The aim is to find the strain along [0001] under uniaxial stress at which the mean nearest-neighbour distance of Hf3N2 (R-3m) reaches 2.2704 Å, within 0.0007 Å. Calculations with PBE in Quantum ESPRESSO 7.5 are used to answer this. At settings other than -2, -1, 0, +1 and +2 %, no runs could be done.

At 0 %, the first calculation gives 2.2755 Å. Up to this point the value was too high. It is known that stretching a crystal usually moves its atoms apart, so the search moved to -2 % and obtained 2.2686 Å. Since the results at -2 % and 0 % are on opposite sides of the target, -1 % is tried next and gives 2.2720 Å. No available setting meets the target. The results for -2 % and -1 % enclose 2.2704 Å, yet both lie outside the tolerance. Of these, -1 % comes closest with 2.2720 Å. Interpolating in a straight line gives about -1.5 % for the setting that would match.